### Picking a crystal from the crystals that contain boron by its formation energy

Target: a formation energy of −1.6133 eV/atom, within 0.0800 eV/atom, among 12 crystals that contain boron. Calculations are LDA in CP2K 2026.2, one candidate per run. Earlier calculations give the following volumes per atom for the candidates:

<table>
<tr><th>candidate</th><th>structure</th><th>volume per atom (Å³)</th></tr>
<tr><td>GaB3As2N2</td><td>Imm2</td><td>14.97</td></tr>
<tr><td>AlB2P3</td><td>Fmm2</td><td>18.17</td></tr>
<tr><td>InBSbAs</td><td>R3m</td><td>20.41</td></tr>
<tr><td>BN</td><td>P-6m2</td><td>8.72</td></tr>
<tr><td>YAlBN3</td><td>P3m1</td><td>10.81</td></tr>
<tr><td>ScB2N3</td><td>P6_3/mcm</td><td>13.33</td></tr>
<tr><td>B5As2P3</td><td>R3m</td><td>12.07</td></tr>
<tr><td>GaAg2BSeS3</td><td>P1</td><td>18.45</td></tr>
<tr><td>BPO4</td><td>I-4</td><td>10.14</td></tr>
<tr><td>B2TeC</td><td>P3m1</td><td>12.17</td></tr>
<tr><td>GaB3Sb4</td><td>P-43m</td><td>19.84</td></tr>
<tr><td>AlB2N3</td><td>P6_3/mcm</td><td>10.64</td></tr>
</table>

Among crystals that contain boron, a larger volume per atom has mostly gone with a higher formation energy in earlier results, so I let that guide the choice. I started with AlB2N3 and got −1.3147 eV/atom. Above target. Next candidate: BN, volume per atom 8.72 Å³, which is smaller. It gives −1.5736 eV/atom. Close enough to −1.6133 eV/atom. This is the one.